We want the strain along [010] under uniaxial stress at which TiO2 (C2/m) has a mean nearest-neighbour distance of 1.843 Å, to within 0.001 Å. The runs use LDA in CP2K 2026.2. The available settings are 0, +1.2, +2.4 and +3.6 %. There are no runs at any other setting.

The first run is at 0 % and gives 1.837 Å. We know that stretching a crystal usually moves its atoms apart. With the current value too low, that points to +2.4 %, and the run there gives 1.848 Å. A linear estimate from the last two runs gives about +1.3 %. The closest available setting is +1.2 %, and it gives 1.842 Å. Inside the tolerance. The search finishes after three runs.